Among 13 antimony-doped crystals that contain sulfur, the search looks for one whose substitution energy comes to 1.256 eV, give or take 0.090 eV, calculating candidates one by one with SevenNet-0+D3(BJ) in SevenNet 0.13.0.

Previous calculations supply the starting point here, namely the change in volume per atom of each candidate:

```
candidate   crystal structure                                                                defect  change in volume (%)
ZrHf2Se3S3               P3m1                                            Sb-doped, cell of 36 atoms                 3.645
In4TeSe2S                P3m1                                            Sb-doped, cell of 32 atoms                 0.107
Bi2Te2S                  R-3m                                            Sb-doped, cell of 35 atoms                -0.388
Ga4TeSeS2                P3m1                                            Sb-doped, cell of 32 atoms                -0.860
ZrHfS4                  P-3m1                                            Sb-doped, cell of 24 atoms                -0.434
W3MoSe3S5                P3m1                                            Sb-doped, cell of 36 atoms                 0.735
SnS2                CdI2 type                                            Sb-doped, cell of 27 atoms                 0.001
TiSnSeS3                 P3m1  Sb-doped, +1.6% biaxial strain in the (0001) plane, cell of 24 atoms                 1.224
HfSn3SeS7                 R3m                                            Sb-doped, cell of 48 atoms                 0.047
Sn2SeS3                  P3m1                                            Sb-doped, cell of 36 atoms                -0.016
TiSnS4                   P3m1                                            Sb-doped, cell of 24 atoms                -0.124
WMoTeS3                  P3m1                                            Sb-doped, cell of 36 atoms                 2.808
SiS2                   P2_1/c                                            Sb-doped, cell of 36 atoms                 1.714
```

Earlier results for antimony-doped crystals that contain sulfur offer a useful guide: among them, a larger change in volume per atom mostly goes with a higher substitution energy. That pattern shapes the choice of which candidate to try.

The calculation begins with Sb-doped Ga4TeSeS2 and returns 0.765 eV.

The value lies below the target. A larger change in volume per atom is needed, and Sb-doped TiSnS4, with -0.124 %, gives 0.702 eV.

With Sb-doped TiSnS4, the value went the wrong way, which shows that the change in volume per atom is not the only thing that matters. Even so, the search carries on. Since the value is below the target, the search moves to a crystal with a larger change in volume per atom, namely Sb-doped W3MoSe3S5 (0.735 %), which gives 1.193 eV.

With that, the target of 1.256 eV is met within the tolerance, and the search has found its crystal after three runs.